Adjusting share of Br replaced by I to reach a target density in Li4H8Br3ClO4 (Pm)

This search looks for the share of Br replaced by I that brings the density of Li4H8Br3ClO4 (Pm) to 2.940 g/cm³ within 0.020 g/cm³. All runs use PBEsol in VASP 6.6.1. Runs are possible only at the following settings: 0, 33.3, 66.7 and 100 %.

The search begins at 33.3 %, which gives 2.794 g/cm³. That is too low, and one run does not show which way to go, so a second run follows at 66.7 %. It gives 2.929 g/cm³. The search is complete after two runs, since the value meets the tolerance.